We now seek, among 14 films that contain tellurium, a crystal with an ionisation energy of 4.747 eV, allowing 0.040 eV. The ionisation energy is obtained with WC in GPAW for one candidate after another. The geometry of each crystal comes from an earlier relaxation with r2SCAN, which is a different method from the one used here.

Earlier calculations give the band gap of every candidate. These values are collected in the following table.

| candidate | crystal structure | film | band gap (eV) |
|---|---|---|---|
| Zn4TeSe2S(100) | I-42m | 8.5 Å | 0.596 |
| Pb4Te3S(100) | C2/m | 21.8 Å | 0.711 |
| Cd2TeSe(100) | P4/nmm | 4.2 Å | 0.745 |
| Ca2TeSe(11-20) | R3m | 9.5 Å | 2.398 |
| ZnCdTeSe(11-20) | R3m | 6.4 Å | 1.512 |
| Mg3Zn2CdTe6(10-10) | P31m | 20.1 Å | 1.654 |
| HgZnTe2(11-20) | R3m | 11.1 Å | 0.895 |
| TiRuTe(110) | half-Heusler | 10.7 Å | 0.257 |
| CdSiTeC(11-20) | R3m | 7.8 Å | 0.710 |
| GeSnTeSe(11-20) | R3m | 6.3 Å | 0.603 |
| AgInTe2(110) | I-42d | 6.8 Å | 0.993 |
| Cd3TeSeS(100) | Imm2 | 6.5 Å | 1.206 |
| Ge2BiSbTe5(010) | Cm | 6.1 Å | 0.919 |
| MgZn2Te3(100) | Imm2 | 4.4 Å | 2.771 |

Earlier results for films that contain tellurium show that those with a larger band gap mostly have a higher ionisation energy. This guides the choice of the next candidate.

For MgZn2Te3(100), the first candidate, the calculation gives an ionisation energy of 5.587 eV.

The result lies above the target. We therefore turn to a crystal with a smaller band gap, namely ZnCdTeSe(11-20) (1.512 eV), and obtain 5.461 eV.

This is too high, so the next candidate should have a smaller band gap: Zn4TeSe2S(100), with a band gap of 0.596 eV. It gives 4.558 eV.

A linear estimate from the last two results places the target near a band gap of 0.788 eV. The closest candidate left is Cd2TeSe(100), with 0.745 eV. It yields 4.772 eV.

The search ends with Cd2TeSe(100), whose value of 4.772 eV is close enough to 4.747 eV. It took four runs.